To find the biaxial strain in the (001) plane at which MgAg2SiS4 (I-4) has a minimum direct gap of 1.86 eV (within 0.01 eV), I ran a series of PBEsol calculations with Quantum ESPRESSO. The choice is restricted to 0, +1.5, +3 and +4.5 %, since those are the only settings at which runs can be made.

At 0 %, the first result is 1.89 eV.

The first run used the setting at the very end of the range, and its result was too high, so the search continued with the settings on the only side left, beginning with +3 %. It gave 1.82 eV.

Following a linear estimate based on the last two runs, the target lies near +1.3 %. The nearest available choice, +1.5 %, gives 1.86 eV.

That is within the tolerance of the target, so the search stops here.

Putting the runs together in the order they were made gives the following table.

```json
[
  {"strain (%)": 0, "minimum direct gap (eV)": 1.89},
  {"strain (%)": 3, "minimum direct gap (eV)": 1.82},
  {"strain (%)": 1.5, "minimum direct gap (eV)": 1.86}
]
```